Objective: a density of 4.32 g/cm³ ± 0.20 g/cm³ for Mg2Ge (antifluorite), reached by adjusting the share of Mg replaced by Cd. Method: r2SCAN, run in the unnamed plane-wave code. The available settings are limited to 0, 25, 50, 75 and 100 %, and no runs are possible in between.

Starting at 0 %, the result is 3.12 g/cm³. Setting 25 % was chosen next. The first run, at the end of the available range, had given a value below the target, which leaves only settings on one side. The run with 25 % gives 4.19 g/cm³. This agrees with the target within tolerance, which ends the search.